At what pressure does Cl (Cmce) have a lattice parameter a of 6.2145 Å, within 0.0500 Å? HSE06+D3 runs in VASP 6.6.1 are used to find out. The available settings are 0, 1.5, 3 and 6 GPa, and nothing in between can be run.

Starting at 0 GPa yields 6.7376 Å. Current value: too high. It is known that pressure usually shortens the lattice parameters. Accordingly, 1.5 GPa comes next and gives 6.2089 Å. Here the search ends, since the result is within the tolerance.